In this exercise, the electron affinity of 8 single layers is calculated candidate by candidate with HSEsol in VASP, until one is found at 4.997 eV within 0.060 eV. The geometries were not optimized anew: they had been relaxed beforehand with r2SCAN.

Earlier calculations provide the band gap for every candidate. These values are collected below.

```
candidate     band gap (eV)
HfSnSe4                0.25
Zr2TeSe2S              0.66
Hf2TeSe2S              0.71
WS2                    2.28
ScCl3                  5.41
HfO2                   6.49
SnSe2                  1.47
Bi2Sb2Te4SeS           1.10
```

Earlier results for single layers show that those with a larger band gap mostly have a smaller electron affinity. This guides the choice of the next candidate.

1. The first candidate is Hf2TeSe2S. Its electron affinity comes out as 4.773 eV.
2. This is too low, so a crystal with a smaller band gap is taken next: HfSnSe4, with a band gap of 0.25 eV. It gives 6.205 eV.
3. Joining the last two results by a straight line, we expect the target at a band gap of roughly 0.64 eV. Among the candidates left, Zr2TeSe2S (0.66 eV) is nearest, and its result is 4.913 eV.

Let us summarize the search. Following its rule and the results gathered, one expects the desired crystal to have a band gap no lower than 0.25 eV and no higher than 0.66 eV. Inspection of the remaining candidates shows that none has a band gap in this interval, so the search yields no crystal. For comparison, Zr2TeSe2S gave the closest value, 4.913 eV, over the three runs carried out.